The aim was to identify, among 14 crystals of space group Fm-3m, a crystal whose formation energy is -2.577 eV/atom to within 0.100 eV/atom, with each candidate calculated in turn by LDA in GPAW.

From earlier calculations, the mean nearest-neighbour distance is available for all candidates. These values are listed below.

| candidate | mean nearest-neighbour distance (Å) |
|---|---|
| Ga3Te | 2.998 |
| LaYSn6 | 3.281 |
| K2SnCl6 | 2.634 |
| Rb2SnCl6 | 2.650 |
| Cs2TlBiF6 | 2.483 |
| Ba2HfTiO6 | 2.153 |
| Ca2FeCoO6 | 1.986 |
| Cs2InTlF6 | 2.346 |
| Li6NiCl8 | 2.419 |
| Ba2FeCoO6 | 2.075 |
| Sr2FeH6 | 1.811 |
| AlW3 | 2.692 |
| Cs2SnCl6 | 2.675 |
| Ba2SbAsS6 | 2.621 |

The choice among the candidates is guided by earlier results for crystals of space group Fm-3m, in which a larger mean nearest-neighbour distance mostly came with a higher formation energy.

The search starts with Ba2HfTiO6, which yields a formation energy of -3.596 eV/atom. Being too low, this led us to a candidate with a larger mean nearest-neighbour distance, namely Cs2TlBiF6 (2.483 Å), for which the calculation gives -2.560 eV/atom. With this result, the search has found the crystal it was looking for, after two runs.